This section looks among 13 crystals that contain lead for one whose formation energy lies within 0.07 eV/atom of −0.52 eV/atom. Each candidate was calculated in turn with PBE in CP2K 2026.2. For each candidate, the volume per atom was already available from earlier calculations. These values are as follows.

| candidate | volume per atom (Å³) |
|---|---|
| V2Pb2O7 (Fd-3m) | 12.710 |
| Cd3Pb3B2C2 (P-6m2) | 20.423 |
| ZnPbTeS (Pmmn) | 27.225 |
| SnPb6S7 (R-3) | 26.874 |
| BaPbAsBr (Pmm2) | 48.337 |
| LuPb2AsS6 (P4/mmm) | 25.302 |
| Pb3SeS2 (P-3m1) | 28.023 |
| Li2Ta2PbO7 (I4/mmm) | 12.186 |
| HfTi2PbS6 (P4/mmm) | 20.343 |
| Ga2PbO4 (Cc) | 15.963 |
| PbSb2P2I2 (R3m) | 29.789 |
| BaPbSO (R3m) | 25.456 |
| CdPbTe2 (R3m) | 42.430 |

In earlier results for crystals that contain lead, those with a larger volume per atom mostly had a higher formation energy. I relied on this when choosing the next candidate. I began with BaPbSO, which gave −1.52 eV/atom. The value was too low. PbSb2P2I2 has a larger volume per atom (29.789 Å³) and gave 0.08 eV/atom. I estimated the required volume per atom at about 28.164 Å³ with a straight line through the last two points. Pb3SeS2, at 28.023 Å³, was the closest match left and gave −0.56 eV/atom. This crystal is the one that was sought, and the search ended after three runs.